Using CP2K 2026.2 with PBEsol, formation energy is calculated candidate by candidate to find which of 10 crystals of space group Fm-3m reaches −2.069 eV/atom within 0.100 eV/atom.

For each candidate, the volume per atom from earlier calculations is shown below.

```
candidate  volume per atom (Å³)
Li3Bi                     18.97
Ba2MgSO6                  12.21
K3Bi                      39.88
Na3Bi                     28.44
Ba2TaGaO6                 13.15
Na2TaNbO6                 12.21
TaNb3                     17.61
BaSrHf2O6                 14.03
TiGe2SnO6                 12.38
Sr3Ga                     37.22
```

Among crystals of space group Fm-3m, a larger volume per atom has mostly gone with a higher formation energy in earlier results. The choice of candidates follows this trend.

1. The first candidate, TaNb3, gives a formation energy of −0.003 eV/atom.
2. A smaller volume per atom is needed, and Ba2MgSO6 (12.21 Å³) is calculated next, returning −2.112 eV/atom.

The result matches the target of −2.069 eV/atom, so this crystal is the one sought.